### Selecting among cadmium-doped crystals by change in volume per atom

The search covers 13 cadmium-doped crystals, looking for a change in volume per atom of 0.67 % with a tolerance of 0.10 %. Each candidate is calculated separately with r2SCAN in the unnamed plane-wave code.

Earlier calculations provide the distance to the site's neighbours of all candidates, as summarized below.

<table>
<tr><th>candidate</th><th>crystal structure</th><th>defect</th><th>mean distance to neighbours (Å)</th></tr>
<tr><td>CaYMg4</td><td>F-43m</td><td>Cd-doped, cell of 24 atoms</td><td>3.014</td></tr>
<tr><td>Al2Mo</td><td>Cmmm</td><td>Cd-doped, cell of 54 atoms</td><td>2.813</td></tr>
<tr><td>Ti2InC</td><td>P6_3/mmc</td><td>Cd-doped, cell of 32 atoms</td><td>3.080</td></tr>
<tr><td>Ga4In2Sb3P3</td><td>Pmm2</td><td>Cd-doped, cell of 24 atoms</td><td>2.706</td></tr>
<tr><td>NbInO4</td><td>P2/c</td><td>Cd-doped, cell of 24 atoms</td><td>2.252</td></tr>
<tr><td>ScAl</td><td>R-3m</td><td>Cd-doped, +4.5% biaxial strain in the (111) plane, cell of 32 atoms</td><td>3.017</td></tr>
<tr><td>Ti2In5</td><td>P4/mbm</td><td>Cd-doped, cell of 28 atoms</td><td>3.049</td></tr>
<tr><td>InS</td><td>Pnnm</td><td>Cd-doped, cell of 32 atoms</td><td>2.647</td></tr>
<tr><td>LiNbO3</td><td>R3c</td><td>Cd-doped, cell of 40 atoms</td><td>2.221</td></tr>
<tr><td>ZrTiInN</td><td>P-6m2</td><td>Cd-doped, cell of 32 atoms</td><td>3.086</td></tr>
<tr><td>CuBC4N4</td><td>P-43m</td><td>Cd-doped, cell of 40 atoms</td><td>2.164</td></tr>
<tr><td>MgHgS2</td><td>Cm</td><td>Cd-doped, cell of 32 atoms</td><td>2.540</td></tr>
<tr><td>Ag2SnTe2Se</td><td>Cm</td><td>Cd-doped, cell of 36 atoms</td><td>2.813</td></tr>
</table>

Earlier results for cadmium-doped crystals show that those with a larger distance to the site's neighbours mostly have a smaller change in volume per atom, and this guides the choice of candidates.

Calculation starts with Cd-doped Ga4In2Sb3P3, whose change in volume per atom comes out at -1.08 %.

The next candidate, Cd-doped NbInO4, has a smaller distance to the site's neighbours of 2.252 Å, chosen because the last result was too low. Its result is 1.39 %.

This is too high, so a crystal with a larger distance to the site's neighbours is next: Cd-doped MgHgS2, with 2.540 Å. It gives 0.75 %.

This is the crystal that matches 0.67 %, found after three runs.